Candidates: 11 crystals of space group Pm. The effective hole mass of each is calculated in turn with PBEsol in VASP until one reaches 0.609 mₑ within 0.020 mₑ.

Known band gaps of the candidates, from earlier calculations, are as follows.

```
candidate,band gap (eV)
MgZn3Te2SeS,1.0
Mg3Cd5Hg2Se8S2,0.4
Mg3Zn5S8,2.5
Al10Sb3As2P5,0.6
Al3InSb2As2,0.6
Ga2Sb2As3P,0.7
Zn3In2Si3N8,0.7
K8SiSn3O12,2.3
Ga10SbAs2P7,0.5
Al5Ga2In3As10,0.5
ScSbTe2S,0.8
```

For crystals of space group Pm, earlier results show that those with a larger band gap mostly have a larger effective hole mass. The next candidate is chosen on this basis.

Candidate 1: Ga10SbAs2P7. Result: 0.203 mₑ. To raise the value, a crystal with a larger band gap is taken: ScSbTe2S, at 0.8 eV. Its result is 0.619 mₑ. The target of 0.609 mₑ is met by this crystal, and the search stops here.